**Adjusting the ionisation energy of GeTe (R3m) by varying the thickness of a film with (11-20) faces**

The question here is which thickness of a film with (11-20) faces gives GeTe (R3m) an ionisation energy of 4.676 eV, to within 0.002 eV. Calculations with PBEsol, run in VASP 6.6.1, are used to answer it. We can perform runs at 4.2, 8.3, 12.5 and 16.6 Å, but at no other settings.

At 8.3 Å, the starting point, the calculation gives 4.601 eV. A second run at 4.2 Å is needed, as the value is too low and one point alone cannot show which way to go. It yields 4.446 eV. Since the step led away from the target, the direction is reversed and 12.5 Å is tried. It yields 4.677 eV. The deviation from the target is now within the tolerance. The search therefore ends after three runs.